Searching among crystals of three elements for a crystal with a target Debye temperature

Out of 13 crystals of three elements we seek one whose Debye temperature is 455.4 K to within 20.0 K, computing the Debye temperature for one candidate at a time with MACE-MPA-0+D3(BJ) in MACE. The table below summarises the mean nearest-neighbour distance for each candidate, taken from earlier calculations.

```
candidate	structure	mean nearest-neighbour distance (Å)
NaLaTe2	R-3m	3.2067
GdGa3O6	R3	1.9778
ScGa5N6	R3	1.9524
HfGeO4	P2_1/m	1.8666
GaIn3As4	Amm2	2.5626
Sn2TeS3	R-3m	2.6373
GaAlAs2	P-4m2	2.4534
Mg4Zn3O7	R-3m	2.1162
Ce3SnO8	C2/m	2.2701
Lu4S5O	C2	2.4370
Cu3AgO2	R-3m	1.8890
TiNiGe	half-Heusler	2.4229
TeSeO6	P2_1/c	1.8481
```

In earlier results for crystals of three elements, those with a larger mean nearest-neighbour distance mostly had a lower Debye temperature. This trend is used to decide which candidate to try next.

Starting with Lu4S5O, the calculated Debye temperature is 251.2 K. The value is too low, so the search turns to a smaller mean nearest-neighbour distance: ScGa5N6, at 1.9524 Å, gives 565.5 K. A linear estimate from the last two results places the target near a mean nearest-neighbour distance of 2.1222 Å. The closest remaining candidate is Mg4Zn3O7, with 2.1162 Å, which yields 658.9 K. With Mg4Zn3O7 the value moved away from the target, contrary to the rule of thumb. The mean nearest-neighbour distance evidently does not decide everything, and the search goes on. Since the value is too high, the next crystal should have a larger mean nearest-neighbour distance. The choice is TiNiGe, at 2.4229 Å, and it yields 438.1 K. This crystal is the one that was looked for, so the search ends here.